Biaxial strain in the (100) plane required for a target volume per atom in AlGa2InP4 (Amm2)

Sought: the biaxial strain in the (100) plane that gives AlGa2InP4 (Amm2) a volume per atom of 20.64 Å³ ± 0.04 Å³. Method: PBEsol. Program: VASP. Calculations are available only at -3, -2, -1 and 0 %.

Run 1: 0 %, result 21.45 Å³. It is known that stretching a crystal usually gives it more volume. As the value so far is too high, the search continued with −1 %. The result was 21.16 Å³. A straight line through the last two runs reaches the target at about −2.8 %. The nearest available setting is −3 %, which gives 20.61 Å³. This is within the tolerance of the target, and the search ends.